At which strain along [11-20] under uniaxial stress does the uniaxial stress of Ti3Ga (P6_3/mmc) reach 0.81 GPa, within 0.20 GPa? We answer this with rev-vdW-DF2 calculations in CP2K 2026.2. Runs are restricted to -1.5, -0.75, +0.75 and +1.5 %, and no other settings can be requested.

The first run, at -1.5 %, gives -1.93 GPa.

The value so far is too low. Since more stretching needs more tensile stress, the next setting is +0.75 %, which gives 0.69 GPa. This meets the target of 0.81 GPa within tolerance, and the search ends after two runs in total.